**Selecting among crystals that contain strontium by refractive index**

Task: find which of 10 crystals that contain strontium has a refractive index of 1.635, within 0.040. Refractive index is calculated one candidate at a time with PBEsol in Quantum ESPRESSO 7.5.

The minimum direct gap of each candidate is known from earlier calculations and is listed below.

| candidate | minimum direct gap (eV) |
|---|---|
| Sr2CaSe3 (P-3m1) | 2.67 |
| SrZnF4 (P4/mmm) | 4.17 |
| SrCa3F8 (Pm-3m) | 7.03 |
| BaSrF4 (P4/mmm) | 6.69 |
| Sr2ZrHfO6 (Fm-3m) | 3.52 |
| SrCl2 (Pnnm) | 5.27 |
| SrHgO2 (R-3m) | 2.86 |
| Sr2PbO4 (Pbam) | 1.70 |
| SrMg2AsP (P3m1) | 1.85 |
| Sr2CaTe3 (P-3m1) | 2.36 |

Earlier results for crystals that contain strontium show that those with a larger minimum direct gap mostly have a lower refractive index. This guides the choice of the next candidate.

Candidate one, Sr2PbO4, yields 2.165.

To bring the value down, SrZnF4 (minimum direct gap 4.17 eV, so larger) is tried: 1.610.

With this result inside the tolerance, this crystal is the answer. The search ends.